Searching crystals that contain molybdenum for a target effective hole mass

This search covered 10 crystals that contain molybdenum and sought an effective hole mass of 0.741 mₑ, within 0.010 mₑ. Each candidate was calculated individually with optB86b-vdW using VASP. All calculations used structures previously relaxed with PBE+D3(BJ). Values of the band gap from earlier calculations were available for all candidates and are given below.

```
candidate,structure,band gap (eV)
WMo3Se2S6,Pm,0.7
MoS2,R3m,0.7
WMoSeS3,Pm,0.8
Mo2Se3S,P2_1/m,0.7
WMo3S8,Imm2,0.8
MoSeS,C2/m,0.7
Mo2TeS3,Pmn2_1,0.6
MoTeSe,P6_3mc,0.5
WMo2Se3S3,Cm,0.7
MoSeS,R3m,0.7
```

For crystals that contain molybdenum, earlier results indicated that the effective hole mass was mostly smaller when the band gap was larger. The choice of candidates followed this trend.

The first candidate was Mo2TeS3, with a calculated effective hole mass of 0.944 mₑ. This result was too high, so a crystal with a larger band gap was taken next: WMo3Se2S6, with 0.7 eV, gave 0.744 mₑ. This crystal was accordingly the one sought, and no further candidates were examined after two runs.